# Finding a crystal with a given minimum direct gap among crystals of four elements

Calculations with r2SCAN in the unnamed plane-wave code were run on 9 crystals of four elements, one at a time, to find one whose minimum direct gap reached 1.5 eV within 0.1 eV.

The mean atomic mass of each candidate was already known:

| candidate | structure | mean atomic mass (u) |
|---|---|---|
| MgBeGe2As4 | I-4 | 59.78 |
| CuBC4N4 | P-43m | 17.84 |
| LuCuSeS | I4_1md | 87.39 |
| Mg3In2O5F2 | I4/mmm | 35.05 |
| LaYSi2O7 | C2 | 36.00 |
| SrHfAl2O6 | R32 | 41.61 |
| Ti2Pt2SiGe | R3m | 97.77 |
| KTaBi2O6 | P4mm | 73.40 |
| CdCu2SiTe4 | I-42m | 97.25 |

For crystals of four elements, earlier results showed mean atomic mass and minimum direct gap moving in opposite directions: where the mean atomic mass was higher, the minimum direct gap was mostly smaller. The candidates were chosen accordingly.

Started with LaYSi2O7, which gave 5.4 eV. Above target, so the search went to Ti2Pt2SiGe, whose mean atomic mass of 97.77 u is higher. Result: 1.4 eV. Its result lay within the tolerance, so this was the crystal looked for. The search ended after two runs.